## The lattice parameter a of Hf3N2 (R-3m) as a function of share of Hf replaced by Zr, with a search for a target value

I look for the share of Hf replaced by Zr at which the lattice parameter a of Hf3N2 (R-3m) comes to 5.5837 Å, within 0.0050 Å, using PBE in VASP. I can give results for 0, 16.7, 66.7, 83.3 and 100 % only, since these are the settings at which runs are possible.

I start at 66.7 %, which gives 5.6426 Å.

The result lies above the target, but the direction is not yet clear from one run, so I try 16.7 %. That gives 5.5868 Å. This is within the tolerance, so I stopped after two runs.